# Screening crystals of 5 elements by elastic constant C33

There are 17 crystals of 5 elements to choose from, and the aim is an elastic constant C33 of 319.99 GPa, within 10.00 GPa. Each candidate's elastic constant C33 is computed separately at the PET-OMAD-S level in UPET. For each candidate the volume per atom has been computed before, and the results are set out here.

```
candidate,volume per atom (Å³)
AlTlPt4P3I3 (P3m1),21.2
ScAl2Ga4AsN8 (I-4m2),11.9
CuAgHgPbS4 (I-4),23.1
Zn8Hg2Te4SeS5 (R3m),23.9
Mg2Zn3CdSe5S (P3m1),24.0
Mg2ZnCd3Se5S (P3m1),25.9
YScAl2Ga4N8 (I-4m2),12.2
Zn2CdHgSe2S2 (P3m1),23.6
ZrHfTi2Nb2N6 (P3m1),10.5
Ti8VAlC3N3 (P3m1),11.3
TiNbAl4CuRu (P-4m2),14.8
CuAgHgSiSe4 (I-4),23.5
Cs2SnPbBrCl5 (P4/mmm),35.2
Ti2WMoSe2S2 (P3m1),15.0
Al2GaInBN5 (R3m),10.7
Hg3Pb3TeSe2S3 (P31m),31.5
Mg2CdPI2Cl (P4/mmm),25.7
```

Which candidate to try is decided with reference to crystals of 5 elements, for which earlier work shows that a larger volume per atom is mostly accompanied by a lower elastic constant C33.

1. For Zn2CdHgSe2S2, the first crystal calculated, the elastic constant C33 is 109.30 GPa.
2. Being too low, the result points towards a smaller volume per atom. The choice falls on Al2GaInBN5 (10.7 Å³), which gives 455.11 GPa.
3. On a linear estimate from the last two results, the target corresponds to a volume per atom of roughly 15.7 Å³. The closest remaining candidate is Ti2WMoSe2S2, at 15.0 Å³, which yields 318.78 GPa.

This crystal therefore meets the requirement, and the search is complete.